### A wanted band gap among crystals of space group Pmm2

Which of 14 crystals of space group Pmm2 has a band gap of 3.67 eV, within 0.20 eV? This is found by calculations with HSE06@PBE in GPAW 26.7.0, one candidate at a time. For the structures, an earlier relaxation with PBE was used.

The candidates are listed below, with their known mean atomic mass.

\begin{tabular}{lr}
\hline
candidate & mean atomic mass (u) \\
\hline
Zr3HfSe8 & 90.33 \\
Cs2TaNbO6 & 63.57 \\
Al3Ga3As5N & 56.56 \\
Sr2ZrHfO6 & 54.09 \\
Zr2SeO3 & 51.57 \\
ZrWO5 & 50.72 \\
Ga6AsP5 & 54.01 \\
ZnCd3Se4 & 89.81 \\
Zn3HgSe2S2 & 77.35 \\
Al3InSb4 & 85.35 \\
Zr3HfO8 & 48.35 \\
ZnCd3SeS3 & 72.22 \\
Zr3HfS8 & 59.05 \\
SrZr2PbO6 & 57.33 \\
\hline
\end{tabular}

For crystals of space group Pmm2, earlier results indicate that a higher mean atomic mass mostly goes with a smaller band gap. The candidates are chosen with this in mind.

The first choice is Sr2ZrHfO6, with a result of 5.35 eV. The result is too high. A higher mean atomic mass is therefore sought. ZnCd3SeS3 is chosen (72.22 u), and it gives 1.91 eV. The target is placed at a mean atomic mass of about 62.94 u by a straight line. The nearest candidate left is Cs2TaNbO6, with 63.57 u. It gives 3.80 eV. The target of 3.67 eV is met by this crystal. The search stops here.